Task: find which of 8 films with (001) faces that contain oxygen has an electron affinity of 3.382 eV, within 0.080 eV. The electron affinity is calculated for one candidate at a time with HSE06 in VASP 6.6.1. The crystal structures were relaxed with PBEsol beforehand. Table of band gaps for all candidates, taken from earlier calculations:

```
candidate	crystal structure	film	band gap (eV)
LiGaO2(001)	I4_1/amd	10.7 Å	3.246
TeO2(001)	P4_32_12	5.6 Å	2.195
LiAlO2(001)	P4_12_12	7.8 Å	5.404
HfO2(001)	P2_1/c	10.3 Å	5.321
YNbO4(001)	P2/c	13.1 Å	4.922
Ti3SO5(001)	–	14 Å, S at the surface	3.143
Zr3S2O4(001)	–	8 Å, S at the surface	2.454
NbInO4(001)	P2/c	5.1 Å	4.238
```

For films with (001) faces that contain oxygen, earlier results link a larger band gap to a mostly smaller electron affinity. The next candidate is chosen on that basis.

The first candidate is LiGaO2(001). Its electron affinity comes out as 3.504 eV. Above target. The next candidate, NbInO4(001), has a larger band gap of 4.238 eV and returns 3.776 eV. The value for NbInO4(001) went the wrong way, which shows that band gap is not all that counts. The search proceeds. Since the result is above target, HfO2(001) is chosen for its larger band gap of 5.321 eV. It gives 2.839 eV. A straight line through the two latest points meets the target near a band gap of 4.693 eV, so YNbO4(001) (4.922 eV) is chosen. Result: 3.343 eV. The search ends here with this crystal. Total: four runs.